### Matching a target effective hole mass within crystals of four elements

Among 15 crystals of four elements we look for a crystal whose effective hole mass is 1.1 mₑ to within 0.1 mₑ. Each candidate is calculated separately with optB88-vdW, using CP2K 2026.2. The structures used here come from an earlier relaxation with PBE. Earlier calculations give the following values of band gap for the candidates.

| candidate | band gap (eV) |
|---|---|
| Al4In3As2P5 (Cm) | 1.073 |
| GaInBN3 (P3m1) | 0.766 |
| Al2Ga2P3N (Fmm2) | 1.179 |
| LuAlHgC2 (P-4m2) | 0.368 |
| ZrHfTi2O8 (Pm) | 2.071 |
| AlGaPN (I2_12_12_1) | 1.764 |
| Sc2Ga2InN5 (R-3m) | 0.965 |
| Al2GaInO6 (R3) | 2.882 |
| AlGaBN3 (P3m1) | 3.137 |
| Mg3ZnSi4N8 (P1) | 3.671 |
| Al2Ga2PN3 (Fmm2) | 1.156 |
| Ba2TiSnO6 (P4/mmm) | 1.991 |
| ScGaBN3 (P3m1) | 2.344 |
| Al6Sb2As3P (P3m1) | 0.409 |
| Al3Ga3As5N (Pmm2) | 0.481 |

For crystals of four elements, earlier results indicate that a larger band gap mostly goes with a larger effective hole mass. The search uses this relation.

First, Al3Ga3As5N is calculated, with an effective hole mass of 0.1 mₑ.

Since the value falls short of the target, we turn to a crystal with a larger band gap, ScGaBN3 (2.344 eV). Its result is 0.6 mₑ.

The result is below the target. The next candidate should have a larger band gap, and AlGaBN3 (band gap 3.137 eV) gives 0.6 mₑ.

The value is too low. Moving to a larger band gap, we calculate Mg3ZnSi4N8, whose band gap is 3.671 eV, and obtain 1.2 mₑ.

This crystal is the one sought, and the search ends.